Using VASP with TASK, we search for the strain along [1-100] under uniaxial stress at which the minimum direct gap of MoS2 (R3m) comes to 1.902 eV within 0.010 eV. Before these calculations, all structures were relaxed with HSE06+D3. We can run calculations at -2, -1, 0, +1 and +2 %, and at no other settings.

We start at -1 %, which gives 2.063 eV. Since the result is too high and the direction is not yet known, a second run at -2 % is needed. It yields 2.107 eV.

A linear estimate through the two most recent results points to about +2.7 %. At +2 %, the nearest setting available, we get 1.909 eV. The result falls within the tolerance, which completes the search in three runs.

Here are all of the runs from this part, in the order in which they were made.

| strain (%) | minimum direct gap (eV) |
|---|---|
| -1 | 2.063 |
| -2 | 2.107 |
| 2 | 1.909 |